Exercise: which of 13 films that contain arsenic has an electron affinity of 3.737 eV, within 0.030 eV? The electron affinity is calculated one candidate at a time with rSCAN in VASP. All structures had been relaxed with PBE before these calculations were made. The band gap of each candidate is known from earlier calculations and is listed below.

```
candidate           crystal structure                     film  band gap (eV)
Al5Sb2As3(110)                      –  10 Å, Sb at the surface            0.5
Al3SbAs2(100)                   I-4m2                    8.3 Å            1.1
AlGa2SbAs2(11-20)                P3m1                   10.4 Å            1.0
In6BiSb3As2(11-20)                  –   7 Å, As at the surface            0.5
Ga3In2As5(100)                   Imm2                    8.4 Å            1.2
AlAs(110)                           –  10 Å, As at the surface            1.1
Al5As3P2(11-20)                   R3m                    4.0 Å            2.4
GaInBiAs(11-20)                   R3m                    8.9 Å            0.7
Al5As2P3(11-20)                   R3m                    7.9 Å            1.6
Al2InAs2P(100)                   Imm2                    4.1 Å            2.2
Al2AsP(11-20)                     R3m                    9.9 Å            1.2
Al2Ga3As5(100)                   Imm2                    8.1 Å            1.4
Al3Ga2As5(100)                  I-4m2                    4.1 Å            2.1
```

The choice is guided by a trend seen in earlier results for films that contain arsenic: a larger band gap mostly comes with a smaller electron affinity.

We begin with Al3SbAs2(100) and obtain 4.212 eV. The result exceeds the target. We therefore choose Al3Ga2As5(100), whose band gap is larger (2.1 eV), and obtain 3.722 eV. This crystal is the one sought, and the search ends.